The task is to find the share of Se replaced by Sb that gives MoSeS (R3m) a lattice parameter a of 3.2237 Å, to within 0.0008 Å. The runs use MACE-MPA-0+D3(BJ) in MACE 0.3.16. Calculations are available only at the following settings: 0, 8.33, 14.29 and 25 %.

The first run, at 25 %, gives 3.2079 Å. The opening run took the outermost setting and fell short of the target. This leaves a single direction open. Moving to 14.29 % gives 3.2161 Å. The last two runs, joined by a straight line, point to about 4.4 %. The run at 8.33 %, the nearest setting, gives 3.2196 Å. Drawing a straight line through the last two results puts the target near 1.3 %. At the nearest setting, 0 %, the result is 3.2242 Å. Here the result meets the tolerance, and the search ends.

For reference, the runs are repeated below in the sequence in which they were performed.

| share replaced (%) | a (Å) |
|---|---|
| 25 | 3.2079 |
| 14.29 | 3.2161 |
| 8.33 | 3.2196 |
| 0 | 3.2242 |